Here we search for the biaxial strain in the (0001) plane that gives MoSeS (P3m1) a mean nearest-neighbour distance of 2.4624 Å, with a tolerance of 0.0010 Å, by running PBE+D3(BJ) calculations in VASP. Runs are available at -0.75, 0, +0.75 and +1.5 % and at no other settings.

We start at 0 % and get 2.4539 Å.

Our current value is too low. Because stretching a crystal usually moves its atoms apart, the next run uses +0.75 %, and the result is 2.4591 Å.

From a linear estimate through the last two runs we get about +1.23 %, so we run at the nearest available setting, +1.5 %. It gives 2.4644 Å.

The search ends without a match. The settings +0.75 % and +1.5 % sit next to each other, and the target of 2.4624 Å falls between their results, yet both miss the tolerance. Of the two, +1.5 % comes closest with 2.4644 Å. If we draw a straight line between the two results, it meets the target at roughly +1.22 %.

The table below lists every run described above, in the order in which it was made.

```
strain (%)	mean nearest-neighbour distance (Å)
0	2.4539
0.75	2.4591
1.5	2.4644
```